This memo tracks a search over 9 crystals of space group Cmmm. Target effective hole mass: 1.20 mₑ, within 0.06 mₑ. Runs use r2SCAN in GPAW 26.7.0, one crystal at a time.

The table lists the band gap for each candidate, from earlier calculations.

| candidate | band gap (eV) |
|---|---|
| CsRbPt3S4 | 1.742 |
| ZrHf2TiO8 | 3.004 |
| Rb2Pt3Se2S2 | 1.417 |
| CaZnO2 | 2.133 |
| La2YTaO7 | 3.784 |
| BaTi3Pb2O9 | 2.002 |
| Sc2AlInN4 | 1.358 |
| PbBrCl | 3.020 |
| Si3SnO8 | 4.416 |

The choice follows a trend seen in earlier results. For crystals of space group Cmmm, those with a larger band gap mostly have a larger effective hole mass.

CaZnO2 is calculated first and gives 3.52 mₑ.

Too high. Next is a crystal with a smaller band gap: Sc2AlInN4, at 1.358 eV. It gives 0.35 mₑ.

A straight line through the last two results puts the target at a band gap of about 1.566 eV. Of those left, Rb2Pt3Se2S2 comes nearest (1.417 eV). It gives 1.05 mₑ.

Below target. Next candidate: CsRbPt3S4, whose band gap is larger at 1.742 eV. Result: 1.23 mₑ.

This is the crystal that was looked for. The search ends after four runs.